### Screening crystals of space group F-43m for a target minimum direct gap

This search looks among 12 crystals of space group F-43m for one with a minimum direct gap of 1.49 eV, within 0.20 eV. Candidates are calculated one by one with LDA in SIESTA. Earlier calculations give the mean nearest-neighbour distance of each candidate. The table lists these values.

| candidate | mean nearest-neighbour distance (Å) |
|---|---|
| CsRbInAgCl6 | 2.7284 |
| LiScCo4Se8 | 2.3788 |
| MgTiGaIr | 2.6571 |
| MgGa4CdO8 | 2.0003 |
| MgIn4CdSe8 | 2.6419 |
| BeSO4 | 1.4868 |
| Hf5SiN8 | 1.9847 |
| HfSnO4 | 1.9128 |
| ZrSiO4 | 1.6741 |
| HgSO4 | 1.5893 |
| MgIn4CdS8 | 2.5181 |
| HfTiO4 | 1.8154 |

For crystals of space group F-43m, earlier results link the mean nearest-neighbour distance and the minimum direct gap. A larger mean nearest-neighbour distance mostly means a smaller minimum direct gap. The choice of candidates follows this rule. HfSnO4 is the first candidate. It gives 3.93 eV. Since the value is too high, we move to a larger mean nearest-neighbour distance. The candidate is MgIn4CdS8 (2.5181 Å), which gives 1.53 eV. This matches the target of 1.49 eV. The search stops with this crystal.